Find the biaxial strain in the (0001) plane for which the density of Zr4N3 (R3m) is 7.119 g/cm³, to within 0.020 g/cm³. The density comes from r2SCAN calculations in VASP 6.6.1. The available settings are -1.6, -0.8, 0, +0.8 and +1.6 %. There are no runs at any other setting.

First run, at +1.6 %: 6.816 g/cm³.

Current value: too low. The physics says that stretching a crystal usually lowers its density, so the next setting is +0.8 %, and it yields 6.888 g/cm³.

A straight line through the last two runs reaches the target at about −1.77 %. The nearest available setting is −1.6 %, which gives 7.120 g/cm³.

This lies within the tolerance of the target, and the search is done.